We want to find, among 14 crystals that contain zinc, one with a maximum atomic spin moment of 1.023 μB, give or take 0.100 μB. Candidates are calculated one after another with LDA in VASP 6.6.1. Earlier calculations give the following volumes per atom for the candidates.

```
candidate      structure  volume per atom (Å³)
Zn4CdCoO6             R3                 11.98
ZnCo2Ag             C2/m                 12.19
Mn3ZnN             Pm-3m                 10.07
PrZnSbO           P4/nmm                 19.04
MnZnTeSe            R-3m                 18.97
NdZnSbO           P4/nmm                 19.14
TmZn           CsCl type                 20.41
Mn2ZnTe3           P-3m1                 20.91
Sm2YZn4Cd           R-3m                 20.42
V4ZnCdO8           F-43m                 10.18
MnZn6Be6FeCo2      I-42m                 10.21
MnZn2Ni           P4/mmm                 11.59
MgZn2CuO4             Pm                 11.32
TiZnAu6           P4/mmm                 16.21
```

Among crystals that contain zinc, a larger volume per atom has mostly gone with a larger maximum atomic spin moment in earlier results. We use this to choose the next candidate.

The search begins with Sm2YZn4Cd, giving 5.448 μB. Too high, then, so we look for a smaller volume per atom and pick Mn3ZnN (10.07 Å³). The result is 1.081 μB. That matches the target of 1.023 μB, and the search stops after two runs.